Using MACE with MACE-MPA-0, the defect formation energy is calculated for candidates from 10 point defects in crystals that contain zirconium, one at a time, until one reaches 4.926 eV within 0.200 eV. The candidates and their outward shift of the neighbours, as obtained in earlier calculations, are tabulated below.

<table>
<tr><th>candidate</th><th>crystal structure</th><th>defect</th><th>mean outward shift of neighbours (Å)</th></tr>
<tr><td>ZrSe2</td><td>P2_1/c</td><td>Zr vacancy, cell of 23 atoms</td><td>0.084</td></tr>
<tr><td>ZrHfSi2O8</td><td>I-4m2</td><td>O vacancy (site 2 of 2), cell of 35 atoms</td><td>−0.153</td></tr>
<tr><td>ZrCo2Si2</td><td>I4/mmm</td><td>Co vacancy, cell of 24 atoms</td><td>−0.176</td></tr>
<tr><td>ZrWN2</td><td>P-6</td><td>Zr vacancy (6-fold site), cell of 35 atoms</td><td>−0.092</td></tr>
<tr><td>ZrHfMo4</td><td>F-43m</td><td>Zr vacancy, cell of 23 atoms</td><td>−0.021</td></tr>
<tr><td>ZrSiC2</td><td>P3m1</td><td>Si-on-Zr antisite (site 3 of 3), cell of 36 atoms</td><td>−0.229</td></tr>
<tr><td>ZrTiH2</td><td>Pmmm</td><td>Zr vacancy, cell of 31 atoms</td><td>−0.154</td></tr>
<tr><td>Ba2ZrNbO6</td><td>Fm-3m</td><td>O vacancy, cell of 29 atoms</td><td>−0.067</td></tr>
<tr><td>Zr3Hg</td><td>Pm-3n</td><td>Zr vacancy, cell of 31 atoms</td><td>−0.025</td></tr>
<tr><td>Zr4HfCN4</td><td>Cm</td><td>N vacancy (site 4 of 4), cell of 29 atoms</td><td>0.051</td></tr>
</table>

Among point defects in crystals that contain zirconium, a larger outward shift of the neighbours has mostly gone with a higher defect formation energy in earlier results. This trend is used to choose which candidate to try. A first calculation, for the N vacancy in Zr4HfCN4, returns 3.386 eV. Since the result is below the target, the Zr vacancy in ZrSe2 is chosen next for its larger outward shift of the neighbours of 0.084 Å. Its result is 4.963 eV. The result is within tolerance of the target, which identifies this as the crystal sought.